Finding the biaxial strain in the (0001) plane that gives Sc2Ge2Te5 (P-3m1) its target band gap

This memo tracks a search: for Sc2Ge2Te5 (P-3m1), what biaxial strain in the (0001) plane brings the band gap to 0.647 eV within 0.010 eV? Each run uses rev-vdW-DF2 in VASP. For this study, runs are limited to -1.6, -0.8, 0, +0.8 and +1.6 %, with nothing in between.

Our first run is at -1.6 %. It comes out at 0.488 eV. Too low at the very first setting, which was already at the edge of the range. So the search can only continue on one side, and -0.8 % is the next stop. It returns 0.574 eV. A straight line through the last two runs reaches the target at about -0.12 %. The nearest available setting is 0 %, which gives 0.645 eV. Good enough: it is inside the tolerance band around 0.647 eV, so no further runs are needed.